At which biaxial strain in the (0001) plane does the density of MgI2 (CdI2 type) come to 4.380 g/cm³, within 0.010 g/cm³? This is answered with calculations using r2SCAN+rVV10 in VASP. At settings other than -1.6, -0.8, 0, +0.8 and +1.6 %, no runs could be done.

We start at +0.8 %, which gives 4.432 g/cm³. Up to this point the value was too high. It is known that stretching a crystal usually lowers its density, so the search moved to +1.6 % and obtained 4.383 g/cm³. This is within the tolerance, so the search ended after two runs.